**The band gap of ZnSiN2 (P3m1) as a function of biaxial strain in the (0001) plane**

We seek the biaxial strain in the (0001) plane that brings the band gap of ZnSiN2 (P3m1) to 0.594 eV. The tolerance is 0.010 eV. Calculations use PBE in FLEUR. Calculations are available only at 0, +0.75, +1.5 and +2.25 %.

We start at +1.5 %. This gives 0.527 eV. The result is too low. To find the direction, we run at +2.25 % and obtain 0.457 eV. Drawing a straight line through the last two results points to about +0.78 %. At the nearest setting, +0.75 %, the result is 0.595 eV. This value is close enough to 0.594 eV. The search is complete after three runs.